The question was at which biaxial strain in the (100) plane the density of ScNi6Te2C2 (Pm) comes to 6.982 g/cm³, within 0.020 g/cm³. I answered it by calculations with PBEsol in the unnamed code. Runs are possible only at the following settings: -1.2, 0, +1.2 and +2.4 %.

The starting point was 0 %, where the result was 7.143 g/cm³. With the result too high, I relied on the fact that stretching a crystal usually lowers its density. That points towards +1.2 %, which gave 7.041 g/cm³.

The last two runs, joined by a straight line, suggest about +1.9 %. At +2.4 %, the nearest setting available, the result was 6.944 g/cm³. The target of 6.982 g/cm³ falls between the results for the neighbouring settings +1.2 % and +2.4 %. Since neither result is within the tolerance, no setting qualifies. The best available is +2.4 %, with 6.944 g/cm³, and a linear estimate between the two results gives about +1.9 %.